**Screening of crystals of two elements by transverse speed of sound**

The search covers 13 crystals of two elements and seeks a transverse speed of sound of 3.181 km/s, within 0.100 km/s. The transverse speed of sound of each candidate is calculated separately with MACE-MPA-0 in MACE 0.3.16. The volume per atom of the candidates, as obtained in earlier calculations, is summarised in the following table.

| candidate | volume per atom (Å³) |
|---|---|
| Ca3Au8 (Im-3m) | 23.318 |
| AlNi3 (Cu3Au type) | 11.293 |
| ZrC (zinc blende) | 16.327 |
| TiCu (Pmma) | 14.407 |
| CsZn2 (cubic Laves) | 31.024 |
| Co7Ni2 (P-31m) | 10.935 |
| AgRu3 (Cmmm) | 14.567 |
| Co2Ni (CdI2 type) | 10.942 |
| Ni3Ir (Pmm2) | 11.963 |
| Ni2Cu3 (C2/m) | 11.517 |
| Ni2Ir7 (P-31m) | 13.847 |
| TaB2 (I4_1/amd) | 9.104 |
| CoCu (NiAs type) | 11.432 |

Among crystals of two elements, a larger volume per atom mostly goes with a smaller value of transverse speed of sound, according to earlier results. The search makes use of this.

The first candidate is TiCu, with a transverse speed of sound of 2.153 km/s. This result is too low, so the next candidate has a smaller volume per atom: TaB2, with 9.104 Å³. It gives 4.548 km/s. From a linear estimate, the target corresponds to a volume per atom of about 12.131 Å³. The search continues with Ni3Ir, whose volume per atom of 11.963 Å³ is nearest, and obtains 2.804 km/s. The last two results, joined by a straight line, point to a volume per atom of about 11.345 Å³. AlNi3, with 11.293 Å³, is the closest remaining candidate and gives 3.174 km/s. This crystal matches the target 3.181 km/s, so the search stops here after four runs.